We calculate the density of KLaTi2O6 (P4/mmm) with PET-OMat-S in UPET 0.3.1 at several values of the biaxial strain in the (100) plane, and stop when it reaches 4.934 g/cm³ within 0.010 g/cm³. At present the workflow accepts just the settings -1.5, 0, +1.5 and +3 %.

The first result is 5.126 g/cm³, at −1.5 %.

The last run leaves the value too high. It is known that stretching a crystal usually lowers its density. Accordingly, the next run takes 0 %, giving 5.028 g/cm³.

By a linear estimate, the target lies at about +1.4 %. The run at +1.5 %, the nearest available setting, gives 4.930 g/cm³.

This lies within the tolerance, and the search closes after three runs.